Data on HfB2 (P6/mmm): Debye temperature versus share of Hf replaced by Ta

Calculations with PET-OMAD-S in UPET 0.3.1 were used to determine at which share of Hf replaced by Ta the Debye temperature of HfB2 (P6/mmm) comes to 647 K, within 2 K. Runs are available at 0, 25, 50, 75 and 100 % and at no other settings, which means the setting in question can only be one of these.

At 50 %, the first value obtained is 642 K. Being too low, this value calls for a second run to settle the direction, made at 25 % and giving 648 K. That is close enough to 647 K to fall within the tolerance, and no further runs were needed.